A band gap of 0.57 eV, within 0.01 eV, is targeted for Ga4TeSe2S (P3m1) by varying the biaxial strain in the (0001) plane. All runs were made in the unnamed plane-wave code with PBE+D3(BJ). Apart from -3.6, -2.4, -1.2 and 0 %, no settings are accessible to the runs.

Starting at -3.6 %, the result is 0.23 eV.

A result that is too low at the edge of the range leaves only one direction open. Accordingly, -1.2 % was chosen next, giving 0.56 eV.

The result is close enough to the target of 0.57 eV, and two runs were needed in total.